**Which share of Zn replaced by Mg gives Zn4CdTe5 (Cm) the wanted band gap**

The question is at which share of Zn replaced by Mg the band gap of Zn4CdTe5 (Cm) reaches 0.860 eV, within 0.050 eV. I answered it with LDA calculations in GPAW. The geometries come from a prior relaxation with PBEsol. We can only run the calculations at 0, 37.5, 50, 75 and 100 %.

Starting at 100 % gives 1.524 eV. With the first run at the limit of the range giving a value that was too high, every remaining setting lies on one side of it. Next in line was 50 %, which gave 1.098 eV. A straight line through the last two runs reaches the target at about 22 %. The nearest available setting is 37.5 %, which gives 1.001 eV. The value moved toward the target but did not reach it. At 0 %, further along, it is 0.757 eV. The search ends without a setting inside the tolerance. 0 % and 37.5 % are neighbours, and 0.860 eV falls between their results, yet both miss it. 0 % comes closest with 0.757 eV. Interpolating linearly between the two gives about 16 % for 0.860 eV.

The table lists every run from the steps above, in order.

```
share replaced (%)  band gap (eV)
100                         1.524
50                          1.098
37.5                        1.001
0                           0.757
```